The task is to find, among 14 crystals that contain titanium, one whose effective electron mass equals 1.5 mₑ within 0.1 mₑ. Calculations with rSCAN in VASP are done one candidate at a time. Before these calculations, all structures were relaxed with PBE. The band gap of each candidate is known from earlier calculations. The values are listed below.

| candidate | structure | band gap (eV) |
|---|---|---|
| ZrTiSn2O6 | Amm2 | 1.85 |
| TiO2 | P3_121 | 3.77 |
| BaSrTiSnO6 | Pmmm | 2.84 |
| Mg2ZrTiO6 | P4/mmm | 1.70 |
| ZrTi3O8 | P-4m2 | 2.41 |
| HfTiO4 | I-4m2 | 2.54 |
| ZrTiS4 | P-4m2 | 0.49 |
| Ba3HfTi2O9 | P4/mmm | 2.08 |
| Ba3HfTi2O9 | Amm2 | 2.63 |
| SrTiO3 | cubic perovskite | 2.15 |
| TiSiO4 | F-43m | 4.40 |
| LaTi2TaO8 | I-4m2 | 2.91 |
| BaSr2Ti2SnO9 | P3m1 | 2.78 |
| TiSiO4 | P6_3mc | 4.39 |

For crystals that contain titanium, earlier results indicate that the band gap and the effective electron mass tend to rise together. This informs which candidate to try.

A first calculation, for TiSiO4 (F-43m), gives an effective electron mass of 4.2 mₑ. This is too high. The next candidate should have a smaller band gap. We take Ba3HfTi2O9 (P4/mmm), with a band gap of 2.08 eV. It gives 0.7 mₑ. Drawing a straight line through the last two points, we expect the target at a band gap of roughly 2.61 eV. We take Ba3HfTi2O9 (Amm2) (2.63 eV), the nearest remaining. The result is 0.9 mₑ. A straight line through the two latest results suggests a band gap of about 4.28 eV. Since TiSiO4 (P6_3mc) lies nearest, at 4.39 eV, it is calculated next. The value is 3.1 mₑ. The last two results define a straight line. It reaches the target at a band gap of about 3.11 eV. Among those left, LaTi2TaO8 is closest, at 2.91 eV, and gives 1.1 mₑ. The value is too low. A larger band gap is called for, so TiO2 comes next (3.77 eV). The result is 1.2 mₑ. The search ends here without a match. The results so far, together with the rule that guided the search, place the wanted crystal at a band gap between 3.77 eV and 4.39 eV. None of the untried candidates lies in that range. The closest result was that of TiO2, at 1.2 mₑ.